Which of 10 sheets that contain hafnium has a band gap of 1.25 eV (tolerance 0.10 eV)? Candidates are evaluated sequentially with PBEsol in VASP 6.6.1.

For each candidate, the mean nearest-neighbour distance is available from earlier calculations and is given in the table below.

| candidate | mean nearest-neighbour distance (Å) |
|---|---|
| Hf2SnS3O3 | 2.196 |
| HfO2 | 2.086 |
| Zr2HfTiS8 | 2.472 |
| Hf4SnSe10 | 2.643 |
| ZrHfTaSe6 | 2.617 |
| Hf3Se5S | 2.595 |
| Hf2PTe2 | 2.696 |
| ZrHfTe2Se2 | 2.725 |
| HfTi2Se6 | 2.559 |
| HfSnO3 | 2.090 |

Previous results for sheets that contain hafnium establish a tendency for the band gap to be smaller where the mean nearest-neighbour distance is larger. The search makes use of this.

The first candidate, Zr2HfTiS8, gives a band gap of 0.63 eV. The value falls short of the target. Hf2SnS3O3, whose mean nearest-neighbour distance is smaller at 2.196 Å, is calculated next. It gives 1.19 eV. As this result lies within tolerance of the target value, this crystal is the one sought.